Among 9 crystals of four elements, one with a volume per atom within 0.500 Å³ of 25.527 Å³ is sought. Calculations with rVV10 in the unnamed code are run for one candidate at a time. Already available for all candidates is the mean atomic mass, given in this table.

| candidate | mean atomic mass (u) |
|---|---|
| Ca2TiRuO6 (P4/mmm) | 33 |
| Pd2SiGeS6 (Cm) | 51 |
| PdWSe2S2 (Cm) | 85 |
| TaMoTe3S (P3m1) | 115 |
| GaB3As2N2 (Pmm2) | 35 |
| Ge4TeSe2S (Pm) | 76 |
| HfPtTe2Se2 (P3m1) | 131 |
| TaGeSnC (R3m) | 96 |
| Bi2TeSeS (R3m) | 131 |

Guided by earlier results for crystals of four elements, the search assumes that a higher mean atomic mass mostly means a larger volume per atom. The first candidate is PdWSe2S2, and its volume per atom comes out as 20.979 Å³. Since the value is below the target, a candidate with a higher mean atomic mass is chosen: TaMoTe3S, at 115 u. Its result is 25.115 Å³. This crystal is the one that was looked for, found after two runs.